### Share of Ga replaced by In needed to reach a target mean nearest-neighbour distance for AlGa2P3 (Imm2)

Using the unnamed code with PBE, we look for the share of Ga replaced by In at which the mean nearest-neighbour distance of AlGa2P3 (Imm2) comes to 2.4089 Å, to within 0.0030 Å. At settings other than 0, 25, 50, 75 and 100 %, no runs can be done.

Starting at 0 % yields 2.3824 Å. Too low: that was the outcome of the first run, made at the end of the available range. With the search now confined to one side, 50 % is tried next and gives 2.4100 Å. The target of 2.4089 Å is met within the tolerance, and the search is complete after two runs. Between the runs, an interpolation places exactly 2.4089 Å at about 48.0 %.